Dependence of the minimum direct gap of BaTe (rock salt) on pressure

The aim is to find the pressure at which the minimum direct gap of BaTe (rock salt) reaches 1.922 eV, within 0.006 eV. This is determined by calculations with BLYP in Quantum ESPRESSO 7.5. Structural relaxation preceded these calculations and was performed with PBEsol. The admissible settings for a run are limited to 0, 0.5, 1 and 2 GPa.

The search begins at 0 GPa, where the result is 1.989 eV. At the limit of the range the value obtained was higher than required. The search therefore moves inward to 0.5 GPa, for which the calculation gives 1.957 eV.

Drawing a straight line through the two latest results gives about 1.05 GPa for the target. The run is made at 1 GPa, the nearest available setting, and yields 1.925 eV. This satisfies the tolerance. In total the search comprised three runs.